Among 10 crystals that contain selenium, a crystal with a minimum direct gap of 1.0 eV, within 0.1 eV, is sought. Calculations with LAK in VASP are carried out for one candidate after another. Prior to these calculations, all structures were relaxed with LDA. The candidates are listed below together with their known mean atomic mass.

| candidate | mean atomic mass (u) |
|---|---|
| Ag2Se (Cmcm) | 98 |
| Ag2Bi2Se3S (Imm2) | 113 |
| CdSe (wurtzite) | 96 |
| BeSe (zinc blende) | 44 |
| Zn3Cd2Se2S3 (R3m) | 68 |
| Bi3SbTe5Se (Cm) | 147 |
| Na2Bi2Se3S (Imm2) | 92 |
| GaInSe3 (Cm) | 84 |
| SrAu2Se4 (I4_1/a) | 114 |
| Zn5HgSe6 (P3m1) | 83 |

The choice was guided by earlier results for crystals that contain selenium, in which the minimum direct gap is mostly smaller where the mean atomic mass is higher. BeSe is calculated first. A minimum direct gap of 5.8 eV is obtained. With the result too high, SrAu2Se4 is taken next, as its mean atomic mass of 114 u is higher. It gives 0.8 eV. The straight line through the two latest results indicates a mean atomic mass of about 111 u. Among those left, Ag2Bi2Se3S, at 113 u, is nearest. It yields 0.3 eV. The result for Ag2Bi2Se3S has moved away from the target, against the rule of thumb, so the mean atomic mass is not all that counts. The search is continued. A crystal with a lower mean atomic mass is required, as the last value is too low. Ag2Se, whose mean atomic mass is 98 u, yields 1.0 eV. The target of 1.0 eV is matched within the tolerance by this crystal, and the search was closed after four runs.